## Selecting from crystals that contain boron by bulk modulus

We searched 12 crystals that contain boron for one with a bulk modulus of 136 GPa, to within 7 GPa. Candidates were calculated one after the other with PBE in GPAW. The table below gives the formation energy for each candidate, as obtained in earlier calculations.

```
candidate          formation energy (eV/atom)
InB3P4 (P-43m)                           0.04
AlBSbAs (Pmm2)                           0.16
Zr2TaB6 (R-3m)                          -0.92
GaBSbAs (R3m)                            0.06
Ti2MoB6 (R-3m)                          -0.84
LaB6 (Pm-3m)                            -0.56
LiBS2 (I-42d)                           -0.81
BAs (zinc blende)                       -0.02
YB6 (Pm-3m)                             -0.40
GaB3P4 (P-43m)                          -0.19
ZrAlB4 (Pmmm)                           -0.46
AlGa2BAs4 (Pm)                          -0.19
```

In earlier results for crystals that contain boron, the formation energy and the bulk modulus mostly move in opposite directions, so that a higher formation energy goes with a lower bulk modulus. We use this to pick candidates.

The first candidate is AlBSbAs, whose bulk modulus comes out as 74 GPa.

Since the result is too low, we moved to a lower formation energy and calculated GaB3P4 (-0.19 eV/atom), obtaining 131 GPa.

The calculation for GaB3P4 gives 131 GPa, which is close enough to 136 GPa. This took two runs in all.